Controlling the volume per atom of Pt2Se3S (Cm) with the biaxial strain in the (100) plane

Using GPAW 26.7.0 with PBE+D3(BJ), we search for the biaxial strain in the (100) plane at which the volume per atom of Pt2Se3S (Cm) equals 19.220 Å³ to within 0.020 Å³. Calculations can be run only at the settings -1.6, -0.8, 0, +0.8 and +1.6 %.

At −1.6 %, the first calculation yields 18.985 Å³. We know that stretching a crystal usually gives it more volume. With the current value too low, this points to 0 % as the next setting, and the run there gives 19.137 Å³.

Fitting a straight line to the last two points, we expect the target at roughly +0.87 %. The closest available choice, +0.8 %, yields 19.227 Å³. This is within the tolerance, so the search ends here.